The aim is to find the pressure at which the volume per atom of Al2GaInSb4 (Pmm2) reaches 28.2 Å³, to within 0.1 Å³. This is determined from calculations with PBEsol in GPAW. Results can only be obtained for 0, 1, 2, 3 and 4 GPa.

At 0 GPa, the first calculation gives 30.1 Å³. At this stage the result is too high. It is known that pressure lowers the volume per atom, so the search moved to 1 GPa, which gave 29.6 Å³. The last two runs, joined by a straight line, reach the target at approximately 3.8 GPa. The next run is therefore at 4 GPa, which gives 28.2 Å³. The result is within the tolerance, and no further runs are needed.